Finding the pressure that gives TiAlIrRu (P4mm) a chosen volume per atom

The question is at which pressure the volume per atom of TiAlIrRu (P4mm) reaches 13.350 Å³, within 0.020 Å³. Calculations with PBEsol in GPAW 26.7.0 answer it. The permitted settings are 0, 3, 6 and 9 GPa. Runs at other settings are not possible.

Run one is at 0 GPa. It gives 13.829 Å³. The result up to now is too high. The relevant fact is that pressure lowers the volume per atom. This points toward 6 GPa. At 6 GPa the value is 13.504 Å³. The last two runs define a straight line. It meets the target at about 8.8 GPa. At 9 GPa, the nearest setting, the value is 13.353 Å³. The tolerance is met. The search is complete after three runs.